# Minimum optical phonon frequency of crystals of two elements: selection of a candidate

The aim is to find which of 14 crystals of two elements has a minimum optical phonon frequency of 237.58 cm⁻¹, within 8.00 cm⁻¹. The minimum optical phonon frequency is calculated for one candidate at a time with optB88-vdW in SIESTA. Earlier calculations provide the volume per atom for all candidates, as listed below.

```
candidate           volume per atom (Å³)
GaS (P6_3/mmc)                      22.3
InAg3 (Cu3Au type)                  19.1
TaSe2 (CdI2 type)                   22.8
Na2Zn (I4/mcm)                      25.2
NbN (WC type)                       11.0
NbSi2 (I4/mmm)                      15.2
ZrO2 (P4_2/nmc)                     11.5
AgPd (WC type)                      16.5
CrTe2 (P-3m1)                       26.9
CrS2 (P-3m1)                        17.4
TaSi2 (I4/mmm)                      15.1
Al2Ru (I4/mmm)                      14.3
HfS2 (CdI2 type)                    22.1
VSi2 (I4/mmm)                       13.1
```

Among crystals of two elements, a larger volume per atom has mostly gone together with a lower minimum optical phonon frequency in earlier results, and the choice was made accordingly.

Starting with HfS2, the calculated minimum optical phonon frequency is 137.27 cm⁻¹. Too low a value calls for a smaller volume per atom. The next candidate, CrS2 with 17.4 Å³, gives 185.71 cm⁻¹. A straight line through the last two results puts the target at a volume per atom of about 12.4 Å³. Of the candidates left, VSi2 comes nearest, with 13.1 Å³, and it gives 276.11 cm⁻¹. A straight line through the last two results puts the target at a volume per atom of about 14.9 Å³. Of the crystals left, TaSi2 comes nearest, at 15.1 Å³, and gives 252.53 cm⁻¹. From the last two results, a linear estimate gives roughly 16.4 Å³ for the volume per atom. The candidate left that comes nearest is AgPd (16.5 Å³). It gives 76.75 cm⁻¹. A straight line through the last two results puts the target at a volume per atom of about 15.2 Å³. Of the candidates left, NbSi2 comes nearest, with 15.2 Å³, and it gives 237.36 cm⁻¹. The result for NbSi2, 237.36 cm⁻¹, meets the target of 237.58 cm⁻¹. In total six runs were needed.